## Searching crystals that contain niobium for a target mean nearest-neighbour distance

The target is a mean nearest-neighbour distance of 2.3371 Å, with a tolerance of 0.0300 Å. We compute candidates from 12 crystals that contain niobium one after the other, using PBE+D3(BJ) in VASP. The following table gives the known mean atomic mass of each candidate:

```
candidate   structure  mean atomic mass (u)
NbS2Cl2          C2/m                    46
TaNbTe4         P-3m1                   131
Ta3NbBr4N4       P3m1                    84
NbSbS4          P-6m2                    57
TaNbMo2S8       P-6m2                    60
NbSeO          P6_3mc                    63
NbW3Te4Se4         Pm                   123
NbSe2           P-6m2                    84
NbMoS4            R3m                    53
HfNbGe2O8        Pmm2                    45
NbSbF8           C2/m                    37
NbMoS4           Pmmn                    53
```

Earlier results for crystals that contain niobium show that those with a higher mean atomic mass mostly have a larger mean nearest-neighbour distance. This guides the choice of the next candidate.

We start with NbMoS4 (R3m). The calculation gives 2.4306 Å.

The result lies above the target. We move to a lower mean atomic mass and choose NbS2Cl2 (46 u), which yields 2.3241 Å.

The target is met by NbS2Cl2, with 2.3241 Å. In total we use two runs.